The question here is simple: which pressure gives LiInO (C2/m) a lattice parameter a of 6.350 Å, to within 0.010 Å? We answer it step by step with r2SCAN calculations in the unnamed code. Each calculation has to use one of the settings listed here: 0, 2, 4 and 8 GPa.

At 2 GPa, the first run comes out at 6.266 Å. At the moment the value is too low. It helps to recall that pressure usually shortens the lattice parameters. Following this, we choose 0 GPa, and the result is 6.344 Å. The result is close enough to the target value of 6.350 Å, so no further runs are needed.